Band gap of AlSb (zinc blende) as a function of biaxial strain in the (111) plane

We determine, with RPBE in Quantum ESPRESSO 7.5, the biaxial strain in the (111) plane at which AlSb (zinc blende) attains a band gap of 0.428 eV to within 0.040 eV. The accessible settings are restricted to 0, +1.5, +3 and +4.5 %.

The run at 0 % returns 1.182 eV. The opening run at an extreme setting came out too high, which leaves settings on one side only. At +1.5 %, the value is 0.911 eV.

Linear estimation puts the target at about +4.2 %. The nearest setting available is +4.5 %, giving 0.445 eV. This is within tolerance of the target, and no further runs are needed.